Among 13 crystals that contain tellurium, we want one whose density of states near the Fermi level is 0.479 states/eV per atom, within 0.020 states/eV per atom. The density of states near the Fermi level comes from SCAN calculations in VASP, one crystal at a time. The crystal structures were relaxed beforehand with another method, rev-vdW-DF2.

Below is the mean atomic mass of each candidate. These values are already known.

```
candidate,structure,mean atomic mass (u)
HfMoTe2S2,P3m1,98.96
TiMoTe4,P2/m,109.04
NbWTe4,Cm,131.19
Ta2Te,P4/nmm,163.17
ReWTeSe3,P3m1,122.43
VWTeSe3,P3m1,99.88
TiSnTe4,P2/m,112.83
ZrWTeSe3,P3m1,106.60
NbWTe2Se2,P-6m2,114.98
MnPTe3,C2/m,93.74
TaWTe2Se2,P-6m2,129.66
PtSnTe2S2,P2/m,105.52
GaGe2SbTe5,P3m1,108.30
```

Which candidate comes next? For crystals that contain tellurium, earlier results help. A higher mean atomic mass there mostly means a higher density of states near the Fermi level. The first candidate is HfMoTe2S2. The calculation gives 0.348 states/eV per atom. This falls short. We try TiSnTe4, with a higher mean atomic mass of 112.83 u. It gives 0.477 states/eV per atom. This value is close enough to 0.479 states/eV per atom. We have found our crystal.